# Picking a crystal by shear modulus among crystals of three elements

Using SevenNet with SevenNet-l3i5, candidates from 9 crystals of three elements are calculated one by one until the shear modulus matches 28.99 GPa within 3.00 GPa.

Earlier calculations give the mean nearest-neighbour distance of each candidate, listed in the table below.

```
candidate	structure	mean nearest-neighbour distance (Å)
FeNi3B3	Cc	1.98
Sn2Te3Se	R-3m	2.89
Ga2SbAs	P3m1	2.54
MgSiN2	I-42d	1.85
NiPdTe4	C2/m	2.61
BaAl4Si3	P4/mmm	2.68
Ni3PdSi4	Pmc2_1	2.32
CaIrS3	Cmcm	2.48
Ta8Ag2O21	C2/m	2.00
```

Earlier results for crystals of three elements show that those with a larger mean nearest-neighbour distance mostly have a lower shear modulus, and this guides the choice.

As a first candidate, Ni3PdSi4 gives 44.86 GPa. That is too high, so the next candidate should have a larger mean nearest-neighbour distance: CaIrS3, with 2.48 Å. It gives 29.05 GPa. This crystal matches the target of 28.99 GPa within the tolerance, so it is the one we were looking for.